We're looking among 15 crystals of four elements for one with a bulk modulus of 176 GPa, to within 8 GPa. We work through them one by one, using PET-OMat-S in UPET 0.3.1. The table below collects the volume per atom of the candidates, as found in earlier calculations.

| candidate | structure | volume per atom (Å³) |
|---|---|---|
| Cs4Cd3PbBr12 | Im-3m | 37.349 |
| Al3NiCuRu | P4mm | 12.990 |
| Al6Co2NiRu3 | Cmmm | 12.742 |
| CeAl3NiPd | P6_3/mmc | 17.267 |
| Ba2HfTiO6 | P4mm | 14.149 |
| Sc2AlGaN4 | C2/m | 10.319 |
| RbBiP2Se6 | P2_1 | 30.685 |
| VIn2CS | P-6m2 | 19.329 |
| NiPtSiGe | P2_1 | 14.418 |
| Zr2HfTaFe8 | P3m1 | 13.989 |
| TiCoNi2Si2 | Pmc2_1 | 12.261 |
| Rb2HfCdTe4 | P-6m2 | 42.697 |
| RbFeNiAs2 | I-4m2 | 21.069 |
| TaWMoC2 | R3m | 12.147 |
| In5AsP3N | Cc | 24.564 |

Earlier results for crystals of four elements show that those with a larger volume per atom mostly have a lower bulk modulus. We can use that to guide the choice.

First up is Ba2HfTiO6: 138 GPa. Too low. Next is TaWMoC2, whose volume per atom is smaller at 12.147 Å³, and it gives 280 GPa. A linear estimate from the last two runs points to a volume per atom of around 13.613 Å³. So next is Zr2HfTaFe8, at 13.989 Å³, and the result is 104 GPa. Since the result is below the target, we pick TiCoNi2Si2 with its smaller volume per atom of 12.261 Å³. That gives 171 GPa. That's within the tolerance of the target, so we have found our crystal.